The aim was to find the biaxial strain in the (001) plane at which Fe5Co3Ni2 (Cmmm) attained a volume per atom of 10.843 Å³ within 0.005 Å³. Calculations were performed with PBEsol in VASP 6.6.1. Only the settings -1, 0, +1 and +2 % were available for the calculations.

The search began at 0 %, which gave 10.790 Å³. It is known that stretching a crystal usually gives it more volume. As the current value was too low, +1 % was tried next and yielded 10.819 Å³. Drawing a straight line through the last two points gave an estimate of about +1.8 %. The nearest available setting was +2 %, which gave 10.844 Å³. The result was accordingly accepted as matching the target of 10.843 Å³, and the search was stopped.